For MnAl2CoPt4 (R-3m), a mean nearest-neighbour distance of 2.59 Å is wanted, within 0.01 Å. The pressure that gives it is found from PET-OMat-S calculations in UPET. No settings other than 0, 5, 10 and 15 GPa can be used for the runs.

A first run at 5 GPa gives 2.61 Å. The present value is too high. The side to search is set by a known relation: pressure usually brings the atoms closer together. Accordingly 15 GPa is used. It yields 2.57 Å. A straight line through the last two results points to about 10.0 GPa. The closest available setting, 10 GPa, gives 2.59 Å. This meets the target: 2.59 Å at 10 GPa. The total is three runs.